We have 11 crystals of three elements. We want one with a minimum direct gap of 0.8 eV, give or take 0.1 eV. Each candidate is calculated in turn with LDA in SIESTA 5.4.2. Structure relaxation was done separately, with r2SCAN. We already know the mean atomic mass of every candidate. It is listed below:

\begin{tabular}{lrr}
\hline
candidate & structure & mean atomic mass (u) \\
\hline
Cd5Se2S3 & I-4m2 & 81.62 \\
Zr4HfO10 & Immm & 46.89 \\
HfGe2N4 & R3m & 54.25 \\
GaAl3N4 & R3m & 25.84 \\
Ga2SeS & Pmn2\_1 & 62.62 \\
TaVO5 & Pmm2 & 44.56 \\
Al3InP4 & P-4m2 & 39.96 \\
ZnCd2Se3 & I-4m2 & 87.85 \\
Na3LiO2 & Pn-3m & 17.98 \\
Mg2SnF6 & P-62m & 31.26 \\
YIn2N3 & C2/c & 60.09 \\
\hline
\end{tabular}

For crystals of three elements, mean atomic mass and minimum direct gap tend to move in opposite directions. A higher mean atomic mass mostly means a smaller minimum direct gap. This trend steers the search.

1. First candidate: Al3InP4, with a minimum direct gap of 1.5 eV.
2. The result is too high. HfGe2N4 has a higher mean atomic mass, namely 54.25 u. It comes out at 1.0 eV.
3. Linear estimate from the last two results: mean atomic mass about 59.97 u. Closest remaining candidate YIn2N3 (60.09 u) gives 1.0 eV.
4. Above the target, so we move to a higher mean atomic mass. Ga2SeS (62.62 u) yields 1.7 eV.
5. This goes against the rule of thumb: Ga2SeS lies further from the target. The mean atomic mass alone does not decide the outcome. We go on. We are above the target. We pick a crystal with a higher mean atomic mass. That is Cd5Se2S3, with 81.62 u, and it gives 0.7 eV.

This crystal is the one sought. The search took five runs.